Runs in GPAW with PBEsol are used to find the biaxial strain in the (001) plane at which the density of K2Te3 (Pnma) comes to 4.137 g/cm³, to within 0.005 g/cm³. The available settings are 0, +0.75, +1.5 and +2.25 %, and no others.

Starting at 0 %, the value comes out at 4.241 g/cm³. The value so far is too high. Since stretching a crystal usually lowers its density, the next setting is +0.75 %, on the side this points to. It gives 4.207 g/cm³.

Drawing a straight line through the last two results puts the target near +2.29 %. At +2.25 %, the nearest available, the value is 4.136 g/cm³. That is within the tolerance, so the search ends here.

Table of runs, in order of calculation.

| strain (%) | density (g/cm³) |
|---|---|
| 0 | 4.241 |
| 0.75 | 4.207 |
| 2.25 | 4.136 |